At which strain along [100] under uniaxial stress does the transverse strain of ZnSiN2 (Pna2_1) reach −0.180 %, within 0.040 %? Calculations with MACE-MPA-0+D3(BJ) in MACE 0.3.16 answer this. Only the settings -1.5, -0.75, +0.75 and +1.5 % are available for runs.

The search starts at −0.75 %, with a result of 0.184 %. It is known that a crystal that is stretched in one direction usually shrinks across it. As the value obtained so far is too high, the search moves to +1.5 %, and the result there is −0.356 %. A linear estimate from the last two results places the target near +0.77 %, so the next run is at +0.75 %, the closest setting. It gives −0.181 %. Since this falls within the tolerance, the search is complete after three runs.